## Tuning the volume per atom of HfTiO4 (Cm) through the biaxial strain in the (010) plane

This part of the report searches for the biaxial strain in the (010) plane that gives HfTiO4 (Cm) a volume per atom of 13.83 Å³, within 0.03 Å³, based on calculations with PBE in GPAW. Only the settings 0, +1, +2 and +3 % were available for the runs.

Starting at 0 %, the calculation returns 13.67 Å³. It is known that stretching a crystal usually gives it more volume. As the current value was too low, this pointed towards +2 %, and that run returned 14.01 Å³. A linear estimate from the last two runs puts the target near +0.9 %, so I chose the nearest available setting, +1 %, where the result is 13.84 Å³. That is within the tolerance, so this run concluded the search.